### Density of states near the Fermi level among crystals of space group P-6m2 that contain gallium

Here the target is a density of states near the Fermi level of 0.18 states/eV per atom, within 0.02 states/eV per atom. There are 9 crystals of space group P-6m2 that contain gallium to choose from. We work through them one at a time with LDA in GPAW 26.7.0. The structures were relaxed beforehand with PBEsol. The mean atomic mass is already known for every candidate. It is listed below.

\begin{tabular}{lr}
\hline
candidate & mean atomic mass (u) \\
\hline
GaSb2P3 & 68 \\
TaVBe2Ga2 & 65 \\
GaPd4Ge & 95 \\
Li2GaBC2 & 20 \\
GaCu2Si2B & 44 \\
Ga6CuIr & 84 \\
Zr3Hf2Ga & 117 \\
Be3Ga & 24 \\
GaAu2Si2B & 88 \\
\hline
\end{tabular}

We use a rule from earlier results for crystals of space group P-6m2 that contain gallium. A higher mean atomic mass usually comes with a higher density of states near the Fermi level. This guides the choice. The first candidate is Li2GaBC2. Its density of states near the Fermi level comes out at 0.11 states/eV per atom. The result is below the target. We move to Be3Ga, with a higher mean atomic mass of 24 u. Its result is 0.19 states/eV per atom. With 0.19 states/eV per atom, Be3Ga is on target. We needed two runs.